To find a density of 1.85 g/cm³, within 0.40 g/cm³, among 11 crystals of space group P6_3/mmc that contain boron, we evaluate the candidates one at a time with PBE in VASP 6.6.1.

For every candidate, the mean atomic mass is available beforehand and appears in the table below.

```
candidate  mean atomic mass (u)
IrB3                      56.16
NaB2                      14.87
HfB                       94.65
Ca3B                      32.76
BaTl3B                   152.26
Pt2B                     133.66
KBF3                      21.38
InBS2                     47.44
TmAuB3                    79.67
B5As2                     29.13
TlBH                      72.07
```

Among crystals of space group P6_3/mmc that contain boron, a higher mean atomic mass mostly goes with a higher density, as earlier results show. The search uses this to pick candidates. We begin with IrB3 and obtain 9.46 g/cm³. The value lies above the target, and NaB2, with a lower mean atomic mass of 14.87 u, comes next. The calculation yields 1.99 g/cm³. This meets the target of 1.85 g/cm³, so this crystal is the one sought.